**Matching a set band gap among crystals that contain aluminium**

Among 11 crystals that contain aluminium, the search looks for a band gap of 0.38 eV, within 0.09 eV. Each candidate is calculated in turn with PBE+D3 in VASP 6.6.1. The geometries come from an earlier relaxation with PBE. The mean atomic mass of each candidate is already known:

| candidate | mean atomic mass (u) |
|---|---|
| AlGa2InSe6 (Cm) | 75.51 |
| Mg6Zn2AlN (P4/mmm) | 31.76 |
| AlGa3In2N6 (Pm) | 45.82 |
| AlGaCu2S4 (I-4) | 44.00 |
| AlGa2InO6 (Cm) | 37.72 |
| Al2SbAs (R3m) | 62.66 |
| Al2B2Sb3As (R3m) | 64.47 |
| AlGaIn3As3N2 (Cm) | 69.39 |
| GaAlN2 (P3m1) | 31.18 |
| Al2BiAs (P3m1) | 84.47 |
| Al3As2P (P3m1) | 43.63 |

The choice is guided by earlier results for crystals that contain aluminium: where the mean atomic mass is higher, the band gap is mostly smaller. The first candidate is Al2B2Sb3As. Its band gap comes out at 0.00 eV. To bring the value up, Al2SbAs follows, whose mean atomic mass of 62.66 u is lower. Result: 0.38 eV. Al2SbAs meets the target with 0.38 eV, after two runs.